Using PET-OMat-S in UPET, we searched for the biaxial strain in the (111) plane at which the density of BN (zinc blende) came to 3.341 g/cm³, within 0.010 g/cm³. Calculations could be done only for the settings -2, -1, 0, +1 and +2 %, and no values between or beyond these were available.

At 0 %, the first calculation gave 3.466 g/cm³. At this point the value was too high. From physics, stretching a crystal usually lowers its density. Following this, +1 % was run next and gave 3.405 g/cm³. From a straight line through the two most recent runs, the target lay at about +2.0 %. The next run was made at +2 %, the nearest available setting, and gave 3.344 g/cm³. This met the target of 3.341 g/cm³ within the tolerance, so the search was complete.